We look for the biaxial strain in the (10-10) plane that gives ZrTi2MoN4 (R3m) a volume per atom of 10.30 Å³, within 0.02 Å³, using PBEsol calculations in VASP. The available runs cover 0, +1.2, +2.4 and +3.6 % and nothing in between.

The first run, at +1.2 %, gives 10.17 Å³. It is known that stretching a crystal usually gives it more volume. With the current value too low, the search moves to +3.6 % and obtains 10.46 Å³.

Treating the change between the last two runs as linear, we expect the target near +2.3 %. The run at +2.4 %, the nearest available, gives 10.31 Å³. This result falls inside the tolerance, and the search stops here.